For MgZnO2 (R3m) I look for the biaxial strain in the (0001) plane that brings the volume per atom to 12.06 Å³ within 0.02 Å³. The runs are PET-MAD-S 1.6 calculations done in UPET 0.3.1. Calculations can be done at -1.6, -0.8, 0, +0.8 and +1.6 % and at no other settings.

I start at +0.8 % and obtain 11.94 Å³. So far the result is too low. It is known that stretching a crystal usually gives it more volume. This points me to +1.6 %, and that run gives 12.06 Å³. This meets the target of 12.06 Å³ within the tolerance, so no further run is needed.